Tuning the volume per atom of ZrHfCo4Si4 (Cmmm) through the share of Si replaced by Ge

For ZrHfCo4Si4 (Cmmm), the share of Si replaced by Ge is to be found at which the volume per atom comes to 13.604 Å³, with a tolerance of 0.050 Å³. The runs are done with LDA in VASP 6.6.1. No settings other than 0, 25, 50, 75 and 100 % are accessible for the runs.

The first run is made at 0 %, and 12.808 Å³ is obtained. Too low a value was returned by the first run, made at an extreme setting. This left settings on a single side, of which 50 % was taken next. It gave 13.327 Å³.

Linear estimation from the last two runs points to about 77 %, so 75 % is used as the nearest setting. This yields 13.595 Å³. Since the tolerance is satisfied, the search stops at this point, after three runs.